# Determination of the biaxial strain in the (010) plane at which Na6BrCl5 (Cmmm) attains a prescribed minimum direct gap

Runs at different values of the biaxial strain in the (010) plane were performed with r2SCAN in VASP in order to bring the minimum direct gap of Na6BrCl5 (Cmmm) to 5.653 eV, within 0.004 eV. Structural relaxation was carried out with PBE before the calculations reported here. Runs can be carried out at -1.5, -1, -0.5 and 0 % and at no other settings.

At 0 %, a value of 5.595 eV is obtained. Since the value at the extreme setting used first was too low, the search was continued on the only remaining side, with -1 %. A value of 5.655 eV was obtained. This is within the tolerance of the target, 5.653 eV, and the search was ended after two runs.